**Determination of the biaxial strain in the (0001) plane that yields a target band gap in ZrHf3Se4S4 (P3m1)**

Calculations with HSE06@PBE in GPAW 26.7.0 are used to find the biaxial strain in the (0001) plane at which the band gap of ZrHf3Se4S4 (P3m1) is 1.32 eV, within 0.01 eV. The crystal structures used here had previously been relaxed with PBE+D3(BJ). Only the settings 0, +0.8, +1.6 and +2.4 % are accessible to the calculations.

At +1.6 %, the first calculation yields 1.49 eV.

The value exceeds the target. Since one run does not indicate the direction of change, a second calculation is made at +0.8 %. It gives 1.45 eV.

The change was in the right direction but insufficient, so the next run is made further on, at 0 %. It yields 1.31 eV.

The target, 1.32 eV, is thus reached within the tolerance after three runs.

If the runs are interpolated, exactly 1.32 eV is reached at roughly +0.057 %.